At which share of In replaced by Li does the lattice parameter a of In2O3 (R-3c) come to 5.5041 Å, to within 0.0010 Å? Calculations with r2SCAN in the unnamed code are used to answer this. Calculations are available only at the following settings: 0, 3.57, 6.25 and 25 %.

A first calculation at 25 % returns 5.4645 Å. At the extreme setting used first, the value was too low. This leaves only the settings on one side to be tried. The run at 6.25 % gives 5.4916 Å. The direction of the last step was correct, but its size was too small. Continuing in the same direction, the run at 3.57 % gives 5.5046 Å. This is close enough to the target of 5.5041 Å to satisfy the tolerance. The search therefore ends, having required three runs.